### The biaxial strain in the (0001) plane at which MgCdPI (P3m1) reaches the wanted density

To find the biaxial strain in the (0001) plane at which MgCdPI (P3m1) has a density of 4.20 g/cm³ (within 0.01 g/cm³), I did a series of LDA runs with VASP 6.6.1. Bear in mind that the only settings available for runs are -1, -0.5, 0, +0.5 and +1 %.

Starting at 0 %, I obtained 4.17 g/cm³. Because stretching a crystal usually lowers its density, a value that is too low tells you which side of the range to search. I therefore went to -0.5 % and got 4.20 g/cm³. That falls within the tolerance, so no further runs were needed.